### Matching a wanted maximum atomic spin moment within a set of crystals that contain gold

Which of 11 crystals that contain gold has a maximum atomic spin moment of 3.329 μB, within 0.100 μB? We calculate the maximum atomic spin moment for one candidate at a time, with PBE in SIESTA 5.4.2. Earlier calculations give the density of states near the Fermi level of each candidate. The table below lists them.

\begin{tabular}{lrr}
\hline
candidate & structure & DOS within 0.2 eV of the Fermi level (states/eV per atom) \\
\hline
FeAuIr6 & P4/mmm & 1.26 \\
Ni2AuIr & Pmmm & 1.44 \\
FeAuSe2 & R3m & 0.98 \\
Ni2Au & I4/mmm & 1.33 \\
FeNi4Au2 & R-3m & 1.44 \\
BaTiAl4Au4 & P4mm & 0.58 \\
Mn2ZnAu & P4/mmm & 0.54 \\
ZrMnInAu & P4mm & 0.75 \\
Fe2Co2Au3Pt & P4mm & 0.56 \\
NiAu & C2/m & 1.23 \\
InCoAu2Sn2 & Immm & 0.81 \\
\hline
\end{tabular}

For crystals that contain gold, earlier results link density of states near the Fermi level and maximum atomic spin moment. Where the density of states near the Fermi level is higher, the maximum atomic spin moment is mostly smaller. This helps us pick candidates. First we calculate FeAuIr6. Its maximum atomic spin moment is 2.727 μB. Too low. We need a lower density of states near the Fermi level, so we take FeAuSe2 (0.98 states/eV per atom). It gives 3.423 μB. So this is the crystal we were looking for.